## Finding the strain along [0001] under uniaxial stress at which Al2GaInO6 (R3) reaches a chosen minimum direct gap

In this example we ask at which strain along [0001] under uniaxial stress the minimum direct gap of Al2GaInO6 (R3) reaches 3.045 eV, within 0.008 eV. We answer the question with calculations using PBE in SIESTA. Before these calculations were made, the structures were relaxed with PBEsol. The available settings are limited to -2.4, -1.2, 0, +1.2 and +2.4 %, and the answer must be sought among these.

To begin with, we try 0 %, and the result is 3.147 eV. So far the result is too high. To find out which direction lowers it, we try -1.2 % and obtain 3.182 eV. Assuming a straight line through the two most recent points, we expect the target at about +3.5 %. The run at +2.4 %, the nearest available setting, gives 3.045 eV. The result, 3.045 eV at +2.4 %, is close enough to 3.045 eV, and the search ends here after three runs.